For GaSe (P6_3/mmc), we search for the number of layers that brings the band gap to 1.28 eV, within 0.04 eV. Each run uses PBE+D3(BJ) in VASP 6.6.1. The available runs use 1, 2, 3 and 4 layers, and nothing lies in between.

The search begins at 1 layer, which gives 2.05 eV. The search starts at the end of the available range, but the value there is too high. As a result, every remaining candidate lies on one side, and 3 layers comes next. It yields 1.29 eV. The result falls within the tolerance, which completes the search.